For Ba2TiSnO6 (P4/mmm), the biaxial strain in the (001) plane is varied until the band gap comes to 1.873 eV within 0.020 eV. Method: PBE, program: VASP. Only the settings -1.6, -0.8, 0, +0.8 and +1.6 % are available for calculation.

Starting at 0 %, a value of 2.082 eV is found.

The value is above the target. A second run at -0.8 % is made to find the direction and gives 2.190 eV.

By a straight line through the two latest results, the target lies at about +1.55 %. The run at +1.6 %, nearest to it, gives 1.873 eV.

At +1.6 %, 1.873 eV lies within the tolerance. The search ends after three runs.